Finding the share of As replaced by P at which Ca2Si2As3Br3 (Cm) reaches a target density

This section seeks the share of As replaced by P that brings the density of Ca2Si2As3Br3 (Cm) to 3.32 g/cm³, within 0.03 g/cm³. The calculations are done with PBEsol in VASP 6.6.1. Within this work, runs are possible at 0, 33.3, 66.7 and 100 % and at no other settings.

At 33.3 %, the first run yields 3.54 g/cm³. This is too high, and a single run does not show which way to go, so a second run is made at 66.7 %. It gives 3.32 g/cm³. This is within the tolerance, so the search ends here.